GaB5P3N3 (Amm2): the pressure that gives a volume per atom of 12.47 Å³ within 0.03 Å³ is sought. Each run uses PBE+D3(BJ) in CP2K 2026.2. The grid of settings is fixed at 0, 0.5, 1 and 1.5 GPa, so every run has to use one of these.

Run 1: 1 GPa, result 12.65 Å³. As pressure lowers the volume per atom, a value that is too high calls for a step toward 1.5 GPa. That run gives 12.49 Å³. That meets the target of 12.47 Å³ within tolerance. Search closed after two runs.